Finding the biaxial strain in the (0001) plane that gives Al4Se3S (P3m1) the wanted volume per atom

Our question is this: which biaxial strain in the (0001) plane brings the volume per atom of Al4Se3S (P3m1) to 23.395 Å³, to within 0.020 Å³? To find out, we run calculations with PBEsol+D3 in SIESTA 5.4.2. One practical point before we go on: calculations can be done only at -1.5, -1, -0.5 and 0 %.

At 0 %, the first calculation gives 23.540 Å³.
Our result is too high, so we need to move the setting. We know that stretching a crystal usually gives it more volume. That points us to -0.5 %, which gives 23.382 Å³.
We have hit the target of 23.395 Å³ closely enough, so no more runs are needed. In total the search took two runs.
Between the runs, the value should pass 23.395 Å³ at about -0.459 %, if we interpolate.